This search goes through 12 crystals that contain titanium for a formation energy of -1.6350 eV/atom, within 0.0900 eV/atom. PBE calculations in CP2K 2026.2 treat one candidate at a time.

The table lists the mean nearest-neighbour distance of each candidate, taken from earlier calculations.

| candidate | mean nearest-neighbour distance (Å) |
|---|---|
| Ti2NbO6 (C222) | 1.85 |
| TiW2SnS8 (C2/m) | 2.44 |
| TiTa2Ru3 (P4/mmm) | 2.71 |
| LaTiSeO2 (P4/mmm) | 2.30 |
| KTiSeO (Pmm2) | 2.28 |
| Zr4HfTi3Si8 (Pm) | 2.56 |
| Ti5Nb (Cm) | 2.77 |
| Ca2TiRuO6 (I4/m) | 2.06 |
| HfTi2VO8 (Cm) | 1.87 |
| TiNiSi2 (Pmn2_1) | 2.42 |
| TiO2 (Pa-3) | 2.00 |
| HfTiZn2Cu4Se8 (C2) | 2.46 |

The choice is guided by earlier results for crystals that contain titanium: where the mean nearest-neighbour distance is larger, the formation energy is mostly higher as well.

1. TiNiSi2 comes first. Its formation energy is -0.5359 eV/atom.
2. The result exceeds the target, so a crystal with a smaller mean nearest-neighbour distance follows. TiO2, with 2.00 Å, gives -2.7990 eV/atom.
3. A linear estimate from the last two results gives a mean nearest-neighbour distance of about 2.22 Å. The closest remaining candidate is KTiSeO, with 2.28 Å. It gives -1.5734 eV/atom.

That matches -1.6350 eV/atom within the tolerance. The search stops after three runs.